A search among crystals of space group P2_1/m for a given effective hole mass

The target is an effective hole mass of 0.94 mₑ, within 0.03 mₑ. There are 10 crystals of space group P2_1/m to choose from. Each is calculated in turn with r2SCAN+D3(BJ) in VASP.

Earlier calculations give the minimum direct gap of each candidate. The table lists these values.

| candidate | minimum direct gap (eV) |
|---|---|
| Mo2TeSe2S | 1.4 |
| ScSbTe2Se | 1.1 |
| BiSbTe2Se | 0.4 |
| SbPO4 | 5.0 |
| HfS3 | 1.5 |
| Mo2SeS3 | 1.5 |
| Ga3InSe4 | 1.2 |
| Sb4Se3S3 | 1.2 |
| WMoSe3S | 1.4 |
| HfSeS | 1.2 |

For crystals of space group P2_1/m, earlier results link the minimum direct gap and the effective hole mass. A larger minimum direct gap mostly means a larger effective hole mass. The choice of candidates follows this rule.

1. ScSbTe2Se is the first candidate. It gives 0.49 mₑ.
2. Since the value is too low, we move to a larger minimum direct gap. The candidate is HfS3 (1.5 eV), which gives 0.68 mₑ.
3. Too low. A crystal with a larger minimum direct gap is next. SbPO4 has 5.0 eV and gives 0.92 mₑ.

The result is close enough to the target of 0.94 mₑ. This crystal is the answer, found after three runs.